Li4NbO4 (I4/m): the pressure required for a prescribed mean nearest-neighbour distance

Calculations at the PBEsol level in SIESTA 5.4.2 were used to locate the pressure at which Li4NbO4 (I4/m) attains a mean nearest-neighbour distance of 1.835 Å, to within 0.006 Å. Runs can be carried out only at 0, 4, 8, 12 and 16 GPa, with no intermediate settings.

We began at 0 GPa, which yields 1.927 Å. With the current value too high, the choice of the next setting follows from the fact that pressure usually brings the atoms closer together. Accordingly, 8 GPa is calculated next and yields 1.861 Å. From a straight line through the last two points, the target should lie at roughly 11.2 GPa. The run at 12 GPa, the nearest setting available, yields 1.837 Å. With this result inside the tolerance, the search stops, having taken three runs in total.